This entry searches 10 crystals that contain chlorine for one with a minimum direct gap of 3.4 eV, within 0.1 eV. Each candidate is calculated in turn with AM05 in Quantum ESPRESSO 7.5. The crystal structures were relaxed with r2SCAN before these calculations. To guide the choice, the mean atomic mass is known for all candidates:

| candidate | mean atomic mass (u) |
|---|---|
| PbClF (P4/nmm) | 87 |
| SrClF (P4/nmm) | 47 |
| SnClF (P4/nmm) | 58 |
| RbICl2 (R-3m) | 71 |
| LaTeCl (P4/nmm) | 101 |
| MgZn3Cl8 (Immm) | 42 |
| KICl2 (R-3m) | 59 |
| CaClF (P4/nmm) | 32 |
| BaClF (P4/nmm) | 64 |
| CsICl2 (R-3m) | 83 |

For crystals that contain chlorine, earlier results point to a simple pattern: the mean atomic mass and the minimum direct gap tend to move in opposite directions. A higher mean atomic mass mostly means a smaller minimum direct gap, and the choice follows from that. First up is BaClF, with a result of 5.4 eV. That is above the target. Next comes PbClF, with a higher mean atomic mass of 87 u, and it gives 3.4 eV. This is the crystal that was being looked for, so the search ends here.